The aim is to find which of 9 crystals of three elements has a minimum direct gap of 3.64 eV, within 0.10 eV. The minimum direct gap is calculated for one candidate at a time with rev-vdW-DF2 in CP2K 2026.2. The following table gives the volume per atom of every candidate. These values come from earlier calculations.

| candidate | volume per atom (Å³) |
|---|---|
| Sn5Se7S3 (Cm) | 25.850 |
| Ba2HfO4 (I4/mmm) | 16.680 |
| Sr2Bi2Se5 (P-3m1) | 30.354 |
| SrTiO3 (cubic perovskite) | 12.114 |
| AlGaO3 (R3c) | 9.335 |
| WMoS4 (Pm) | 18.166 |
| Ga3AlAs4 (P3m1) | 23.755 |
| ZnCd3Te4 (P3m1) | 34.476 |
| WSeS (P6_3mc) | 19.422 |

For crystals of three elements, earlier results indicate that the minimum direct gap is mostly smaller when the volume per atom is larger. This rule guided the next choice.

Sr2Bi2Se5 is calculated first. Its minimum direct gap is 0.58 eV. Because the result is too low, SrTiO3 is calculated next, as its volume per atom of 12.114 Å³ is smaller. It gives 2.17 eV. The value is under the target. Next is AlGaO3, whose volume per atom is smaller, at 9.335 Å³. The result is 3.62 eV. The result matches the target of 3.64 eV, so this is the crystal sought. The search took three runs.